**Finding the biaxial strain in the (001) plane that gives Ba2TiSnO6 (Amm2) a desired volume per atom**

The question here is at which biaxial strain in the (001) plane the volume per atom of Ba2TiSnO6 (Amm2) reaches 13.676 Å³, within 0.020 Å³. Calculations with PBEsol in VASP 6.6.1 are used to answer it. Calculations are available only at the following settings: -1, -0.5, 0, +0.5 and +1 %.

We begin at 0 % and obtain 13.570 Å³.

With the result too low, we can rely on a simple physical fact: stretching a crystal usually gives it more volume. The setting that this suggests next is +1 %, and it gives 13.763 Å³.

A linear estimate from the last two points puts the target near +0.55 %, so we run at +0.5 %, the closest setting, and obtain 13.665 Å³.

The result lies within the tolerance of the target value, so no further runs are needed.